# Tuning the density of HfPtSi2 (Pmc2_1) by varying the biaxial strain in the (010) plane

Runs with r2SCAN in VASP 6.6.1 were used to locate the biaxial strain in the (010) plane at which the density of HfPtSi2 (Pmc2_1) equals 10.929 g/cm³ to within 0.020 g/cm³. Calculations can only be done at -3.6, -2.4, -1.2 and 0 %.

The first run is at -2.4 % and gives 11.064 g/cm³.

So far the value is too high. The next setting follows from the fact that stretching a crystal usually lowers its density, which points to 0 %. Its result is 10.799 g/cm³.

Linearly, the last two runs point to about -1.2 %. The nearest setting is -1.2 %, and the calculation there gives 10.934 g/cm³.

That is within the tolerance, so the search stops here.